# HfTiO4 (P-4m2): pressure required for a given band gap

For HfTiO4 (P-4m2), the band gap is to be brought to 4.429 eV, within 0.004 eV, by choice of pressure. Each run is a calculation with GLLB-SC in GPAW 26.7.0. The geometries come from an earlier relaxation with r2SCAN. Only the following settings are available for calculation: 0, 3, 6, 9 and 12 GPa.

The search begins at 6 GPa, where the value is 4.452 eV. Too high, direction unknown. Second run at 0 GPa: 4.407 eV. Fitting a straight line to the last two runs gives roughly 2.9 GPa. The closest setting is 3 GPa, where the value is 4.430 eV. The deviation from the target 4.429 eV is within the tolerance. The search ends here.

The runs described above are listed below in the order in which they were made.

| pressure (GPa) | band gap (eV) |
|---|---|
| 6 | 4.452 |
| 0 | 4.407 |
| 3 | 4.430 |